Locating a crystal with a specified Young's modulus among crystals of two elements

The aim is to find, among 9 crystals of two elements, one with a Young's modulus of 82 GPa within 10 GPa. Candidates are calculated one by one using PBEsol in GPAW 26.7.0. Values of volume per atom from earlier calculations are available for all candidates:

| candidate | structure | volume per atom (Å³) |
|---|---|---|
| Fe3Cu | Cu3Au type | 11.032 |
| RbCl | P6_3/mmc | 43.088 |
| HfGe | rock salt | 19.459 |
| Ni3Pt | Cu3Au type | 11.698 |
| TaPt | P4/mmm | 15.909 |
| Li3Cu | Cu3Au type | 15.004 |
| AlN | P6_3/mmc | 9.844 |
| Al2Ru | P4/mmm | 16.608 |
| Pt3Pb | Cu3Au type | 16.813 |

Earlier results for crystals of two elements show that those with a larger volume per atom mostly have a lower Young's modulus, and this guides the choice of the next candidate.

The first candidate is Ni3Pt, with a calculated Young's modulus of 270 GPa. As the value exceeds the target, a crystal with a larger volume per atom is chosen next. This is Pt3Pb, at 16.813 Å³, and the result is 143 GPa. Linear estimate for the volume per atom at the target: about 19.270 Å³. Nearest remaining candidate: HfGe, at 19.459 Å³, giving 134 GPa. The result lies above the target. We therefore move to a larger volume per atom and try RbCl (43.088 Å³), which gives 9 GPa. The search ends here without a match. On the basis of the results so far and the rule guiding the search, the wanted crystal should have a volume per atom between 19.459 Å³ and 43.088 Å³, but none of the candidates not yet calculated falls in that range. The closest result was that of HfGe, at 134 GPa.